We want to find, among 9 films with (10-10) faces, one with an ionisation energy of 7.7 eV, give or take 0.1 eV. Candidates are calculated one after another with PBE+D3(BJ) in CP2K.

Earlier calculations provide the band gap for every candidate, shown here.

```
candidate             crystal structure                     film  band gap (eV)
CdSe(10-10)                    wurtzite                    7.5 Å            1.4
CdS(10-10)                     wurtzite                   10.7 Å            1.5
SnO2(10-10)                      P3_121                    7.6 Å            1.1
Al4As3N(10-10)                        –   14 Å, N at the surface            1.0
LiCl(10-10)                    wurtzite                   10.2 Å            5.8
ZnO(10-10)                     wurtzite                   11.2 Å            0.9
Al2GaB3P3N3(10-10)                 P31m                   14.3 Å            1.4
AlGa2In3As3P3(10-10)               P31m                   18.5 Å            0.7
AlAs(10-10)                           –  14 Å, As at the surface            1.5
```

For films with (10-10) faces, previous results suggest that the ionisation energy is usually higher when the band gap is larger. This steers the search.

We start with AlAs(10-10), which gives 5.4 eV. This is below the target, so we move to a crystal with a larger band gap, namely LiCl(10-10) (5.8 eV), which gives 7.7 eV. This is the crystal in question, found after two runs.